Goal: a density of 8.173 g/cm³ for WMo3Te7Se (P3m1), within 0.020 g/cm³, by varying the biaxial strain in the (0001) plane. All runs use r2SCAN+rVV10 in the unnamed code. Runs are possible only at -1.5, -0.75, 0, +0.75 and +1.5 %.

The first run, at 0 %, gives 7.992 g/cm³.

The current value is too low. Since stretching a crystal usually lowers its density, the next run uses -0.75 %, which gives 8.084 g/cm³.

The linear estimate from the last two runs is about -1.48 %. The next run uses the nearest available setting, -1.5 %, and gives 8.175 g/cm³.

The result lies within the tolerance of the target, and the search stops after three runs.